Target: a volume per atom of 17.0 Å³ (tolerance 0.1 Å³) for ErGa3 (Cu3Au type), adjusted through the pressure. Method: PBEsol, VASP. Calculations are available only at 0, 5, 10 and 15 GPa.

The first run, at 0 GPa, gives 18.1 Å³. The value obtained so far is too high, and pressure lowers the volume per atom. The search therefore moved to 10 GPa, where the result is 16.2 Å³. A straight line through the last two runs reaches the target at about 5.8 GPa. The nearest available setting is 5 GPa, which gives 17.0 Å³. This value lies within the tolerance of the target, and the search stops here.